The task in this entry is to find the biaxial strain in the (0001) plane at which the density of Cu3SeS2 (P-6m2) comes to 5.45 g/cm³, with a tolerance of 0.02 g/cm³. I use SevenNet-l3i5 in SevenNet 0.13.0. Only the settings -4.5, -3, -1.5 and 0 % are open to calculation.

The run at 0 % comes first and gives 5.11 g/cm³. I next try -1.5 %, because the current value is too low and stretching a crystal usually lowers its density. The run gives 5.22 g/cm³. Drawing a straight line through the two latest results, I expect the target at roughly -4.6 %. The nearest setting I can use is -4.5 %. It gives 5.45 g/cm³. This is within the tolerance, so I stop here.